### Search over share of Sr replaced by Ca for a target volume per atom in Sr2ZnWO6 (P2_1/c)

At which share of Sr replaced by Ca does the volume per atom of Sr2ZnWO6 (P2_1/c) reach 11.6 Å³, within 0.1 Å³? Calculations with vdW-DF-C09 in SIESTA answer this question. Only the following settings are available for the runs: 0, 25, 50, 75 and 100 %.

At 75 %, the first run gives 11.8 Å³. The result exceeds the target. To find which way to move, a second run is made at 100 %, with 11.6 Å³. Since the result falls within the tolerance of the target, the search ends.